The goal: among 10 crystals of space group R3m that contain sulfur, find a lattice thermal conductivity at 300 K of 27.6 W/(m K). Within 0.7 W/(m K) is fine. The lattice thermal conductivity at 300 K comes from PBEsol, run in VASP 6.6.1, candidate by candidate. The table below shows the Debye temperature for each candidate. We have these from earlier calculations.

| candidate | elastic Debye temperature (K) |
|---|---|
| Mg2Cd2TeS3 | 227.9 |
| Cd5TeSeS3 | 190.9 |
| Zn3CdSeS3 | 288.0 |
| ZnBeS2 | 469.1 |
| MgZnSeS | 289.9 |
| ZnCdSeS | 240.4 |
| Zn2BeS3 | 417.4 |
| Zn5TeSeS3 | 297.2 |
| Zn2TeS | 267.6 |
| Cd2TeS | 180.7 |

We look at earlier results for crystals of space group R3m that contain sulfur. Those with a higher Debye temperature mostly show a higher lattice thermal conductivity at 300 K. So we choose with that in mind.

Start with Zn5TeSeS3. It comes out at 9.0 W/(m K). Too low. So next we want a higher Debye temperature. That's ZnBeS2, at 469.1 K. It gives 27.6 W/(m K). That matches 27.6 W/(m K). This is the one. It took two runs.